### Density of TaNbSe3 (P2_1/m) as a function of pressure

Target: a density of 8.468 g/cm³ ± 0.030 g/cm³ for TaNbSe3 (P2_1/m), by adjusting the pressure. Calculations: PBE, SIESTA 5.4.2. The calculations can be run at 0, 2, 4 and 6 GPa and at no other settings.

The first run, at 0 GPa, gives 8.049 g/cm³. The value so far is too low. Since pressure raises the density, the next setting is 4 GPa, which gives 8.475 g/cm³. The result lies within the tolerance, and the search ends after two runs.